The aim of this series of runs is to find the biaxial strain in the (0001) plane at which the minimum direct gap of SiSnC2 (P3m1) reaches 2.17 eV, within 0.01 eV. Each run is a PBEsol calculation in GPAW 26.7.0. Because runs are possible only at -2.25, -1.5, -0.75 and 0 %, any setting outside this list lies beyond what the data set can address.

At 0 %, the starting point, the calculation yields 2.30 eV.

The search began at one end of the settings, where the result turned out too high. Only one direction was left open after that, and the following run, at −1.5 %, gave 2.18 eV. With this the search was complete, since the result is within the tolerance.